The question was which of 11 crystals of three elements had a maximum zone-centre phonon frequency without LO shift of 879 cm⁻¹, within 20 cm⁻¹. The maximum zone-centre phonon frequency without LO shift was calculated with PBE in VASP, one candidate at a time.

For each candidate, the mean nearest-neighbour distance was available from previous calculations, as the table shows.

```
candidate            mean nearest-neighbour distance (Å)
NaAsF4 (R-3m)                                      2.179
AlAgTe2 (P-3m1)                                    2.896
CdSnSb2 (R3m)                                      2.837
CsReSe4 (I4_1/amd)                                 2.572
CsNaF2 (R-3m)                                      2.631
KNaF2 (R-3m)                                       2.484
CaMgSi (Pnma)                                      2.860
Cs3Br2Cl (P-6m2)                                   3.629
Zn2In2O5 (P6_3/mmc)                                2.043
Zr2HfN3 (Immm)                                     2.268
ZrTiO4 (I4_1/amd)                                  1.864
```

Previous results had indicated that, among crystals of three elements, a larger mean nearest-neighbour distance usually meant a lower maximum zone-centre phonon frequency without LO shift, and candidates were chosen with this in view.

1. The first crystal calculated was CdSnSb2. Its maximum zone-centre phonon frequency without LO shift came out at 174 cm⁻¹.
2. The result fell short of the target, and a candidate with a smaller mean nearest-neighbour distance was chosen, ZrTiO4 at 1.864 Å. This gave 875 cm⁻¹.

It was thus the crystal that had been looked for, with a result matching the target of 879 cm⁻¹.